### Finding the pressure that gives SiO2 (I-42d) a chosen minimum direct gap

The question here is at which pressure the minimum direct gap of SiO2 (I-42d) reaches 8.292 eV, within 0.050 eV. We answer it with HSE06@PBE calculations in GPAW 26.7.0. We took the structures as relaxed with r2SCAN and did not relax them again. The settings we can run are 0, 2, 4 and 8 GPa, and those are the only ones available to us.

First we try 0 GPa. The result is 7.724 eV.

Since the first run sat at one end of the range and its value was already too low, there is only one direction left to go. So we move to 4 GPa, which gives 8.302 eV.

That falls within the tolerance, so we are done.

If we interpolate between the runs, we would hit exactly 8.292 eV at about 3.93 GPa.